The goal here is to find, among 10 crystals of three elements, a crystal with a density of 3.2 g/cm³, within 0.2 g/cm³. Each candidate is calculated separately with MACE-MPA-0 in MACE.

The table below lists the mean atomic mass of each candidate, which is already known.

| candidate | structure | mean atomic mass (u) |
|---|---|---|
| TiAl10W | P312 | 41.79 |
| Tl2BrCl | P4/mmm | 131.03 |
| K2SnCl6 | P4/mnc | 45.51 |
| BaLa2Cl8 | C2/m | 63.52 |
| Al2CoIr | P2_1 | 76.28 |
| Ca5ZnO6 | Amm2 | 30.15 |
| MgCdSe2 | R3m | 73.66 |
| MgHg2O3 | Cmc2_1 | 78.91 |
| Ti2Pb3O7 | I4/mmm | 69.11 |
| LuMn6Sn6 | P6/mmm | 93.60 |

The choice of candidate is guided by earlier results for crystals of three elements, in which a higher mean atomic mass mostly came with a higher density.

The first candidate is LuMn6Sn6, with a density of 8.5 g/cm³. That is too high. Moving to a lower mean atomic mass, we take Ca5ZnO6, whose mean atomic mass is 30.15 u. Its result is 3.1 g/cm³. That is close enough to 3.2 g/cm³, and the search among the crystals is complete.